To find the strain along [010] under uniaxial stress that brings the minimum direct gap of NbAlO4 (C2/m) to 3.79 eV (within 0.01 eV), I ran a series of PBEsol calculations in the unnamed plane-wave code. My runs are limited to -0.75, 0, +0.75 and +1.5 %, with nothing in between.

My first run was at 0 %, which gives 3.84 eV. That is too high, and one run doesn't tell me which way to go, so I made a second run at -0.75 %. It gives 3.87 eV. Fitting a straight line to the last two points puts the target near +1.25 %, so I ran the closest available setting, +1.5 %, and got 3.78 eV. That falls inside the tolerance, and the search took three runs in total.